Finding the pressure that gives Pb (fcc) a set entropy at 298 K

The entropy at 298 K of Pb (fcc) depends on the pressure. We look for the setting that gives 61.9 J/(K·mol of atoms), within 0.3 J/(K·mol of atoms). Each run uses PET-OMAD-S in UPET. Only a fixed set of settings is available: 0, 1, 2 and 4 GPa.

We start at 0 GPa. The result is 65.2 J/(K·mol of atoms). The first run used a setting at one end of the range and gave a value that is too high. Only settings on one side remain. The next run therefore uses 2 GPa, which gives 62.0 J/(K·mol of atoms). This meets the target of 61.9 J/(K·mol of atoms). The search ends.